Finding the pressure at which GaCuSe2 (I-42d) reaches a target mean nearest-neighbour distance

The task is to find the pressure at which GaCuSe2 (I-42d) has a mean nearest-neighbour distance of 2.36 Å, to within 0.01 Å. Calculations with PBEsol, performed in VASP 6.6.1, provide the answer. Runs are available at 0, 2, 4 and 6 GPa and at no other settings.

A first calculation is made at 0 GPa. The result is 2.40 Å.

The value obtained so far is too high. Since pressure usually brings the atoms closer together, the next run uses 2 GPa, which gives 2.38 Å.

According to a straight line through the last two points, the target lies at roughly 4.0 GPa. At 4 GPa, the nearest available setting, the value is 2.36 Å.

With this value the target of 2.36 Å is met within the tolerance, and the search is finished.